The question is at which number of layers the ionisation energy of MoTe2 (P6_3/mmc) reaches 4.83 eV, within 0.01 eV. It is answered by calculations with HSE06@PBE in GPAW 26.7.0. Structural relaxation preceded the calculations and was carried out with rev-vdW-DF2. At settings other than 1, 2, 3 and 4 layers, no runs could be done.

A first run is made at 1 layer. It gives 4.96 eV. The first run was made at one end of the available range of settings, and its value was too high. Only settings on one side therefore remain, and the next run, at 2 layers, gives 4.92 eV.

The change was in the right direction but insufficient, so the setting is moved further to 4 layers. This gives 4.83 eV. The result therefore agrees with the target of 4.83 eV within the tolerance, and no further run is needed.